The question is at which share of In replaced by Ga the lattice parameter a of AlIn2As3 (Pm) reaches 7.19 Å, within 0.02 Å. I answer it with PET-OMat-S calculations in UPET. Only the following settings can be run: 0, 25, 50, 75 and 100 %.

The first run, at 0 %, gives 7.39 Å. The first run was at the end of the setting range, and its value was too high. With only one direction left, I moved to 25 %, which gave 7.30 Å. The straight line through the last two results meets the target at about 56 %. At 50 %, the closest setting, the result is 7.22 Å. That step went the right way but not far enough, so I moved on to 75 %. It gives 7.13 Å. I found no setting that works. 50 % and 75 % are adjacent settings whose results bracket 7.19 Å, yet both miss it by more than the tolerance. The nearer one is 50 %, at 7.22 Å. Linear interpolation puts the target at roughly 58 %.